### Searching crystals that contain tellurium for a target density

This search covers 14 crystals that contain tellurium. The goal is a density of 5.834 g/cm³, within 0.100 g/cm³. Each candidate is calculated in turn with r2SCAN in GPAW.

The mean atomic mass is already known for each candidate. It is listed below.

| candidate | structure | mean atomic mass (u) |
|---|---|---|
| CuAgHgSnTe4 | I-4 | 125.1 |
| TeS3 | R-3c | 55.9 |
| LiGaTe2 | P3m1 | 83.0 |
| CdCu2GeTe4 | Fmm2 | 102.8 |
| Zn3Hg3Te5Se | P3m1 | 126.2 |
| HfTe2 | Pa-3 | 144.6 |
| HgTe | P6_3/mmc | 164.1 |
| SiGeSn2Te8 | Pmmm | 113.2 |
| HgTe | zinc blende | 164.1 |
| Sn2Pb2TeSe2S | P4/mmm | 121.2 |
| Ge2SnTe3 | P4/mmm | 107.8 |
| Bi2SbAs5Te6 | Pm | 120.0 |
| Mg2AlCuTe4 | I-42m | 81.2 |
| In2CuAgTe2Se2 | C2 | 101.8 |

Earlier results for crystals that contain tellurium show a trend. Those with a higher mean atomic mass mostly have a higher density. This trend guides the choice of candidates.

1. The first candidate is TeS3. Its density comes out as 4.307 g/cm³.
2. The result is below the target. The next candidate should have a higher mean atomic mass. That is In2CuAgTe2Se2, at 101.8 u, which gives 5.819 g/cm³.

This crystal meets the target. No further candidates were checked.